A target band gap among crystals of space group R-3m

Below, 8 crystals of space group R-3m are examined one at a time until one has a band gap within 0.20 eV of 3.36 eV. Each band gap is calculated with PBE in GPAW. Before these calculations, all structures had been relaxed with LDA. The table below gives the mean atomic mass of every candidate, which is known beforehand.

```
candidate   mean atomic mass (u)
Rb2Sn2O3                      65
RbLaO2                        64
Zr2HfWCl12                    61
RbScO2                        41
KScO2                         29
Hf2NiRuSi2                    95
NaScO2                        25
KLaO2                         53
```

For crystals of space group R-3m, earlier results suggest that a higher mean atomic mass usually comes with a smaller band gap, and the search follows this.

We start with NaScO2. Its band gap is 4.12 eV. The value is too high, which points to a higher mean atomic mass. The next choice, KScO2 at 29 u, yields 3.72 eV. Since the result exceeds the target, the next choice is RbScO2, whose mean atomic mass of 41 u is higher. It yields 3.38 eV. This crystal is the one the search was for. It took three runs to find it.